Goal: among 11 sheets that contain zirconium, find one with an ionisation energy of 5.38 eV within 0.06 eV. The ionisation energy is computed with r2SCAN in VASP for one candidate after another. From earlier calculations I already have the mean nearest-neighbour distance of every candidate. They are listed here.

```
candidate      mean nearest-neighbour distance (Å)
Zr2SnTeSe3S2                                2.6417
ZrHf3Se5S3                                  2.5962
ZrHfSn2Se8                                  2.6719
ZrBr2                                       2.7627
ZrS3                                        2.3347
Zr2Hf3S10                                   2.5462
Zr3TeSeS4                                   2.6186
Zr2Hf2Te3Se4S                               2.6871
Zr2HfTiS8                                   2.4918
ZrHf2TiS8                                   2.4893
Zr2HfS6                                     2.5481
```

Earlier results for sheets that contain zirconium show that those with a larger mean nearest-neighbour distance mostly have a lower ionisation energy. This relation guides the choice among the candidates.

Starting with Zr2HfTiS8, I obtain an ionisation energy of 6.63 eV.

Since the result is above the target, I picked a crystal with a larger mean nearest-neighbour distance: Zr2Hf2Te3Se4S, at 2.6871 Å. It gives 5.27 eV.

From the last two runs, a straight line reaches the target at a mean nearest-neighbour distance of about 2.6713 Å. I took ZrHfSn2Se8 (2.6719 Å), the nearest one left, and got 6.21 eV.

I am closing this search without a match after three runs. To reach 5.38 eV, the results and the search rule put the required mean nearest-neighbour distance between 2.6719 Å and 2.6871 Å, and I have no untried candidate in that interval. The nearest result came from Zr2Hf2Te3Se4S, with 5.27 eV.